The question here is at which biaxial strain in the (001) plane the density of SrTiO3 (cubic perovskite) reaches 4.80 g/cm³, within 0.01 g/cm³. I answered it with rigid-ion Morse calculations in LAMMPS 22 Jul 2025. Results can be computed for 0, +1.5, +3 and +4.5 %, but not for any other setting.

A first run is made at +1.5 %. It gives 4.97 g/cm³. So far the result is too high. Since stretching a crystal usually lowers its density, the next setting should be +3 %. The run with +3 % gives 4.89 g/cm³. A straight line through the last two runs reaches the target at about +4.7 %. The nearest available setting is +4.5 %. It gives 4.80 g/cm³. The result matches 4.80 g/cm³ within the tolerance. So the search stops after three runs.